The question was which of 12 crystals that contain titanium came to a density of 8.74 g/cm³, within 0.20 g/cm³. Candidates were calculated one after the other with PBEsol in VASP 6.6.1.

Candidates, with their mean atomic mass already known:

```
candidate         mean atomic mass (u)
TiAlCo2 (P4/mmm)                 48.18
Ti2TaMo3 (Cmmm)                  94.09
TiFeBi2O6 (C2/m)                 61.77
CaTi2SnO6 (Pmm2)                 35.05
TiMnO3 (Imma)                    30.16
TiAl3Ni3W (R3m)                  61.09
TiMnNi2O6 (R3)                   31.62
TiTa2CN2 (P-6m2)                 74.97
TiNbPb2O6 (P4mm)                 65.12
Zr2HfTiN2 (Pm)                   72.80
TiSnP2N6 (Imm2)                  31.26
TiNbCN (P-6m2)                   41.70
```

Guide for the choice: in earlier results for crystals that contain titanium, those with a higher mean atomic mass mostly also had a higher density. The search began with CaTi2SnO6. Result: 4.51 g/cm³. Below target, so the search went to TiTa2CN2, whose mean atomic mass of 74.97 u is higher. Result: 11.81 g/cm³. Fitting a straight line to the last two results pointed to a mean atomic mass of about 58.18 u. Next was TiAl3Ni3W, with 61.09 u, the nearest available. Result: 7.73 g/cm³. A linear estimate gave a mean atomic mass of about 64.53 u for the target. Among the remaining crystals, TiNbPb2O6 (65.12 u) came nearest. It gave 8.56 g/cm³. Its result lay within the tolerance, so this was the crystal looked for. The search ended after four runs.